This search varies the pressure for H2C4SN (P2_1/c). The target is a volume per atom of 9.8 Å³, give or take 0.1 Å³. The calculations use r2SCAN+D3(BJ) in the unnamed code. Calculations can be done for 0, 2, 4 and 6 GPa and for no other setting.

First run: at 0 GPa, the value is 11.5 Å³. The current value is too high. The next setting follows from physics, because pressure lowers the volume per atom. We choose 2 GPa. It yields 10.4 Å³.

The last two runs, joined by a straight line, hit the target near 3.1 GPa. The closest available setting is 4 GPa, which gives 9.8 Å³. This is close enough to the target of 9.8 Å³. The search is complete.